**Finding the strain along [110] under uniaxial stress that gives Li3Sb (Fm-3m) a chosen transverse strain**

The goal is a transverse strain of -0.14 % for Li3Sb (Fm-3m), with a tolerance of 0.03 %. We vary the strain along [110] under uniaxial stress and calculate each case with PBEsol in GPAW. The choice is restricted. Runs are possible at -1.6, -0.8, +0.8 and +1.6 %, and not at values in between.

A first calculation at +1.6 % gives -0.29 %. Here the result is too low. Since a crystal that is stretched in one direction usually shrinks across it, we can tell where to look rather than guess. The next run uses +0.8 %, and it yields -0.15 %. This meets the target of -0.14 % within the tolerance. The search took two runs.